Finding the biaxial strain in the (0001) plane that gives ScZnGaO4 (R3m) a chosen density

We seek the biaxial strain in the (0001) plane at which ScZnGaO4 (R3m) has a density of 5.024 g/cm³, to within 0.006 g/cm³. The answer comes from MS-PBEl calculations run in VASP 6.6.1. Calculations are available only at -0.75, 0, +0.75 and +1.5 %.

Starting at 0 %, the calculation returns 4.987 g/cm³.

So far the value is too low. The relevant fact is that stretching a crystal usually lowers its density. Accordingly, -0.75 % is tried next. Its result is 5.022 g/cm³. The target of 5.024 g/cm³ is thus met within the tolerance. The search ends after two runs.